One candidate at a time, LDA calculations in FLEUR MaX-R8.1 give the band gap of 9 crystals that contain chlorine, until one reaches 2.521 eV within 0.100 eV. Before these calculations, the crystal structures had been relaxed with r2SCAN+D3(BJ). The table below gives the known mean atomic mass of every candidate.

```
candidate,structure,mean atomic mass (u)
AuBiCl4,Cmmm,91
Cs2CdCl2F2,P4/mmm,70
MgZnCl4,P-4m2,39
La2SeCl2F2,R-3m,67
ZrNCl,R-3m,47
Rb2CaH2Cl2,P4/mmm,41
Bi2Se2ICl,Pmn2_1,123
LiCl,I4/mmm,21
ScCl3,R-3,38
```

Among crystals that contain chlorine, a higher mean atomic mass has mostly gone with a smaller band gap in earlier results, and the search uses this. First comes ScCl3, whose band gap is 3.479 eV. This is too high, so a crystal with a higher mean atomic mass is next: La2SeCl2F2, with 67 u. It gives 2.477 eV. The search stops here, since this crystal meets the requirement. It took two runs.